**Crystals of space group P-6m2 screened by maximum zone-centre phonon frequency without LO shift**

Which of 13 crystals of space group P-6m2 has a maximum zone-centre phonon frequency without LO shift of 277.25 cm⁻¹, within 20.00 cm⁻¹? The maximum zone-centre phonon frequency without LO shift is calculated with SevenNet-0 in SevenNet 0.13.0, one candidate at a time.

Earlier calculations give the mean nearest-neighbour distance for each candidate, as listed below.

```
candidate   mean nearest-neighbour distance (Å)
InCu2Sb                                    2.63
Zn5Co3Ru2                                  2.59
HfGeO4                                     1.79
TiNb2CN2                                   2.21
Ta2CO                                      2.23
CoPdRu2Si2                                 2.44
Na6BiP                                     2.99
NbCo6Mo                                    2.49
AlGaIn2S6                                  2.46
InCo4P                                     2.37
Sc2CO                                      2.22
V4AsC2Cl                                   2.21
Fe2CoPd                                    2.59
```

For crystals of space group P-6m2, earlier results show that the maximum zone-centre phonon frequency without LO shift is mostly lower where the mean nearest-neighbour distance is larger. This helps in choosing which candidate to try. The first candidate is HfGeO4. Its maximum zone-centre phonon frequency without LO shift comes out as 1035.95 cm⁻¹. Since the value is too high, InCu2Sb is chosen next for its larger mean nearest-neighbour distance, 2.63 Å. It gives 206.10 cm⁻¹. The result is below the target. A crystal with a smaller mean nearest-neighbour distance is next, Zn5Co3Ru2 at 2.59 Å, and it gives 291.21 cm⁻¹. That settles it: this is the crystal that was looked for.